The work function of 12 films with (100) faces that contain antimony is calculated one candidate at a time, with PBE in Quantum ESPRESSO, until one reaches 4.05 eV within 0.03 eV.

Earlier calculations provide the mean nearest-neighbour distance listed below for each candidate.

```
candidate         crystal structure                     film  mean nearest-neighbour distance (Å)
In2BiSb(100)                      –  10 Å, Sb at the surface                               3.1096
Cu2Sb(100)                        –   8 Å, Cu at the surface                               2.5585
CuAgSb(100)                       –   8 Å, Ag at the surface                               2.6705
In6Sb2AsP2N(100)                  –    9 Å, N at the surface                               2.5408
CuAuSb(100)                       –   8 Å, Au at the surface                               2.6599
LaPd2Sb2(100)                P4/nmm                    7.0 Å                               2.7823
CoSbS(100)                   Pmn2_1                    9.1 Å                               2.2659
W3SbP2(100)                       –   9 Å, Sb at the surface                               2.5314
TiFeSb4(100)                   I422                   13.3 Å                               2.7504
InNi2Sb(100)                 Pmn2_1                    5.7 Å                               2.5420
TiGaSb(100)                    Fdd2                    4.0 Å                               2.6350
LaSbSe2O(100)                P4/nmm                    6.1 Å                               2.5212
```

For films with (100) faces that contain antimony, earlier results link a larger mean nearest-neighbour distance to a smaller work function in most cases. The choice follows this rule.

In6Sb2AsP2N(100) is calculated first and gives 4.74 eV.

The value lies above the target, so In2BiSb(100) is chosen for its larger mean nearest-neighbour distance, 3.1096 Å. It yields 4.03 eV.

This is within the tolerance, and the search stops at this crystal after two runs.